Goal: find the biaxial strain in the (001) plane at which the volume per atom of InAlN2 (Cm) reaches 12.83 Å³, within 0.02 Å³. Calculations with PBEsol in the unnamed code answer this. Possible settings: -0.8, 0, +0.8 and +1.6 % only.

The first run, at +0.8 %, gives 12.95 Å³.
Next run: −0.8 %, chosen because the value is too high and stretching a crystal usually gives it more volume. It gives 12.71 Å³.
A linear estimate from the last two runs points to about 0.00 %. The closest available setting, 0 %, gives 12.83 Å³.
Target reached within the tolerance after three runs, so no further runs are needed.